Target formation energy for Sb4Te3Se3 (C2/m): search over share of Te replaced by S

Calculations with PBEsol+D3 in SIESTA 5.4.2 are used to determine the share of Te replaced by S at which the formation energy of Sb4Te3Se3 (C2/m) equals -0.3271 eV/atom, within 0.0070 eV/atom. Calculations are available only at the following settings: 0, 33.3, 66.7 and 100 %.

At 33.3 %, the first run yields -0.2318 eV/atom. Being too high, and with the direction not yet known from one run, the result calls for a second run at 66.7 %. This gives -0.2998 eV/atom.

The result approached the target without reaching it. The next run, at 100 %, continues in that direction and gives -0.3317 eV/atom. This is within the tolerance, and the search was stopped after three runs. Interpolation between the runs gives about 95.2 % as the setting for exactly -0.3271 eV/atom.